# Reaching a target lattice parameter a in HfW2Mo3N6 (P-3m1) by varying the pressure

This study searches for the pressure that brings the lattice parameter a of HfW2Mo3N6 (P-3m1) to 2.8418 Å, to within 0.0010 Å, using PBEsol calculations in VASP. Only the settings 0, 2, 4, 6 and 8 GPa were available for the runs.

We start at 8 GPa, where the calculation yields 2.8369 Å. At this point the result is too low. It is known that pressure usually shortens the lattice parameters. This points the search toward 6 GPa, where the value is 2.8424 Å. The value is close enough to the target, and the search ends after two runs.